The share of Ge replaced by Zr is sought at which Si3Ge3N8 (R-3m) has a Poisson's ratio of 0.1880 (tolerance 0.0040). Runs are done with PET-OMat-S in UPET. The available settings are limited to 0, 33.3, 66.7 and 100 %, and no runs are possible in between.

A first run at 66.7 % gives a value of 0.3664.

Too high. With one point the trend is unknown, so 33.3 % is tried next, giving 0.1961.

The change was in the right direction but too small, so 0 % is run next and gives 0.1859.

This agrees with the target within tolerance, which ends the search.